At which biaxial strain in the (001) plane does Sr2HfSnO6 (I4/m) attain a band gap of 4.592 eV, within a tolerance of 0.040 eV? Calculations with PBE in CP2K are used to answer this. The crystal structures used in these calculations had previously been relaxed with PBEsol. Runs can be carried out at -3, -1.5, 0, +1.5 and +3 % only.

A first calculation is carried out at +1.5 %. It gives 3.966 eV.

The result lies below the target. To establish which way the value moves, a further run is made at -1.5 %. It yields 4.432 eV.

The straight line through the two latest results crosses the target at about -2.5 %. Accordingly, the next run is made at -3 %, the closest available setting. It gives 4.596 eV.

This value agrees with the target of 4.592 eV within the tolerance, so no further run is required.